I have 11 sheets that contain bromine to choose from, and I want one with a band gap of 2.67 eV within 0.10 eV. I compute the band gap for one candidate at a time, with rev-vdW-DF2 in VASP. Earlier calculations already provide the mean nearest-neighbour distance of each candidate. I list these values here.

| candidate | form | mean nearest-neighbour distance (Å) |
|---|---|---|
| GaSBr | single layer | 2.46 |
| CdBr2 | 2 layers | 2.80 |
| ZrPbBr6 | 3 layers | 2.69 |
| Fe2PBr | single layer | 2.36 |
| FeBr2 | turned 180°, Br over Br | 2.60 |
| AuBr | single layer | 2.51 |
| In2BrCl | single layer | 2.93 |
| Cd3Br4Cl2 | 2 layers | 2.72 |
| SbBrO | single layer | 2.55 |
| PbBr2 | parallel, Br over Pb | 3.06 |
| Ag2IBr | turned 180°, I over a hollow | 2.78 |

I used a trend from earlier results for sheets that contain bromine. Those with a larger mean nearest-neighbour distance mostly also have a larger band gap.

The first candidate is SbBrO, with a band gap of 1.77 eV. The value is too low. So the next pick is Cd3Br4Cl2, whose mean nearest-neighbour distance is larger, at 2.72 Å. It gives 3.04 eV. A straight line through the last two results puts the target at a mean nearest-neighbour distance of about 2.67 Å. Of the remaining candidates, ZrPbBr6 comes nearest (2.69 Å), and it gives 2.60 eV. This crystal is the one that matches the target of 2.67 eV, so the search is complete.